The question here is which strain along [100] under uniaxial stress gives Cd4TeSe2S (Pmm2) a minimum direct gap of 0.918 eV, within 0.010 eV, and we settled it with r2SCAN+D3(BJ) calculations in VASP. We took structures that had already been relaxed with r2SCAN. The available runs are restricted to -3, -1.5, 0, +1.5 and +3 %, and intermediate settings were not computed.

We started at +1.5 %, which gives 0.894 eV.

This is too low, and since one run does not show which way to go, we made a second run at -1.5 %, which gives 0.751 eV.

Moving the wrong way, the result called for a run on the other side, at +3 %, which yields 0.952 eV.

The neighbouring settings +1.5 % and +3 % bracket the target of 0.918 eV, but both results fall outside the tolerance, and the search stops without a match. The nearest result is 0.894 eV at +1.5 %. Joining the two results by a straight line gives about +2.1 % for the target.